Our task is to find, among 15 crystals that contain tantalum, a crystal whose Debye temperature is 440.0 K, within 10.0 K. We use PBEsol in VASP and calculate one candidate after another. The table below lists the mean atomic mass of each candidate, which we already know.

| candidate | mean atomic mass (u) |
|---|---|
| Ba2TiTaO6 (Fm-3m) | 59.9 |
| TaNbMo2 (Heusler) | 116.4 |
| Ta3W (P4/mmm) | 181.7 |
| TaAu (P4/mmm) | 189.0 |
| ScTaO4 (Cmmm) | 48.3 |
| Ta3V (Fm-3m) | 148.4 |
| TaPd (R-3m) | 143.7 |
| TaW2CN2 (P-6m2) | 98.1 |
| Hf3TaB8 (P6/mmm) | 66.9 |
| Ta4NbP5 (P-6m2) | 97.2 |
| TaW3 (P4_2/mmc) | 183.1 |
| TaCo2Ru (P4/mmm) | 100.0 |
| TaCoRu2 (P4/mmm) | 110.5 |
| YScTa2O8 (P1) | 52.0 |
| TaAl3Ni2 (P4/mmm) | 63.2 |

To choose well, we use what earlier results show for crystals that contain tantalum, namely that a higher mean atomic mass mostly comes with a lower Debye temperature. The first candidate is Ta3V, which gives 256.9 K. The value is below the target. We move to a lower mean atomic mass and pick Hf3TaB8, with 66.9 u, which gives 706.4 K. The linear estimate from the last two results is a mean atomic mass of about 115.2 u. Among those left, TaNbMo2 is nearest at 116.4 u, and its result is 365.8 K. With a straight line through the last two results, the target should be at a mean atomic mass of about 105.6 u. Nearest to that among the rest is TaCoRu2, at 110.5 u, which gives 444.8 K. So this is the crystal we were looking for, and the search stops here after four runs.